The share of Ti replaced by Ge at which TiO2 (P6_3/mmc) has a lattice parameter a of 5.771 Å (tolerance 0.010 Å) is determined from a series of PBEsol calculations with VASP. Calculations are available only at 0, 25, 50, 75 and 100 %.

Run 1: 75 %, result 5.678 Å.

Below target, direction unknown. A second run at 50 % gives 5.771 Å. This meets the target within the tolerance. No further runs were made.